# A survey of crystals that contain gallium in search of a wanted Young's modulus

Which of 13 crystals that contain gallium has a Young's modulus of 131.79 GPa, within 10.00 GPa? We answer this by calculating candidates one by one with PET-OMAD-S in UPET. We begin from the mean nearest-neighbour distance of each candidate, known from earlier calculations and shown in the table below.

| candidate | mean nearest-neighbour distance (Å) |
|---|---|
| Ga2InN3 (P3m1) | 1.971 |
| Sc2V2AlGaAs2 (P2_1) | 2.554 |
| AlGa3In2N6 (P3m1) | 1.962 |
| GaInSbN (Pmm2) | 2.208 |
| AlGaInSb3 (P3m1) | 2.686 |
| AlGa2BAs4 (P3m1) | 2.309 |
| Ga3InSb4 (P-43m) | 2.677 |
| GaB2N3 (Imm2) | 1.620 |
| AlGaIn2Sb4 (P3m1) | 2.702 |
| AlGa3SbAs3 (P3m1) | 2.477 |
| Sc3GaIn2N6 (P31m) | 2.044 |
| Sc6AlGa3N10 (Amm2) | 2.145 |
| GaCd3N (Pm-3m) | 2.458 |

Since earlier results for crystals that contain gallium show that a larger mean nearest-neighbour distance mostly goes with a lower Young's modulus, this trend serves as a guide in the search.

A first calculation for GaCd3N yields a Young's modulus of 42.03 GPa. Since the result is too low, we move to GaInSbN, whose mean nearest-neighbour distance of 2.208 Å is smaller. Its result is 48.16 GPa. The value lies below the target, so the next candidate should have a smaller mean nearest-neighbour distance. We choose Sc3GaIn2N6 (2.044 Å) and obtain 135.60 GPa. That settles the search: this crystal is the one that was looked for.